Tuning the maximum zone-centre phonon frequency without LO shift of AlCu (P4/mmm) by biaxial strain in the (001) plane

Find the biaxial strain in the (001) plane at which AlCu (P4/mmm) has a maximum zone-centre phonon frequency without LO shift of 258 cm⁻¹, within 1 cm⁻¹. The runs use PBEsol in GPAW 26.7.0. We may compute the crystal at 0, +0.75, +1.5 and +2.25 % and at no other setting.

We begin at 0 % and obtain 262 cm⁻¹.

Since the first run sat at the end of the range and came out too high, the search can move in one direction only. Step: +0.75 %, giving 258 cm⁻¹. This lies within the tolerance, so the search ends after two runs.